We look for the biaxial strain in the (0001) plane at which MgCdTeS (P3m1) has a volume per atom of 30.007 Å³ (to within 0.050 Å³), using PBE in GPAW. Runs can be performed at 0, +1, +2 and +3 %, but not at any intermediate setting.

We start at 0 %, which gives 29.642 Å³. Because stretching a crystal usually gives it more volume, a value that is too low points toward +1 %. That run gives 29.996 Å³. This matches the target of 30.007 Å³ within the tolerance, so the search ends.